Searching crystals that contain bromine for a given band gap

We have 8 crystals that contain bromine and want the one whose band gap is 0.555 eV, give or take 0.070 eV. Using rev-vdW-DF2 in VASP 6.6.1, we compute the band gap candidate by candidate. The crystal structures had been relaxed beforehand, using PBEsol. Each candidate's mean atomic mass is known in advance, and the table lists it.

```
candidate       structure  mean atomic mass (u)
CsRbPb2IBr2Cl3       Pmm2                102.58
Rb2Pb2IBr2Cl3        Pmm2                 97.84
Fe2AsBr             P-6m2                 66.63
K4PBr                R-3m                 44.54
Cs2Pb2IBr2Cl3        Pmm2                107.33
Cd3Br4F2           I4/mmm                 77.20
Cs2Pb2Br5Cl          Fmm2                111.52
Cs6Br4O              R-3c                103.01
```

Earlier results for crystals that contain bromine show that those with a higher mean atomic mass mostly have a larger band gap. We use this to guide the choice.

Starting with Cs6Br4O, we get 1.893 eV.

That is too high, so next we take a crystal with a lower mean atomic mass: Fe2AsBr, whose mean atomic mass is 66.63 u. It gives 0.000 eV.

A straight line through the last two results puts the target at a mean atomic mass of about 77.30 u. Of those left, Cd3Br4F2 comes nearest (77.20 u), and it gives 1.775 eV.

Let's close this search. Our rule and the runs so far tell us the right crystal should sit between 66.63 u and 77.20 u in mean atomic mass. There is no remaining candidate in that interval. Of everything we computed, Fe2AsBr came closest, with 0.000 eV.